Adjustment of share of Se replaced by S to reach the required film height of PtSnSe4 (single layer)

The task was to find the share of Se replaced by S at which the film height of PtSnSe4 (single layer) reached 2.860 Å, within 0.010 Å. This was determined with PBEsol calculations in GPAW 26.7.0. Runs were restricted to 0, 25, 50, 75 and 100 %.

The search started at 25 %, which gave 2.884 Å.

Too high. A further run at 50 % was made to establish the direction and returned 2.860 Å. This was within the tolerance, and the search ended after two runs.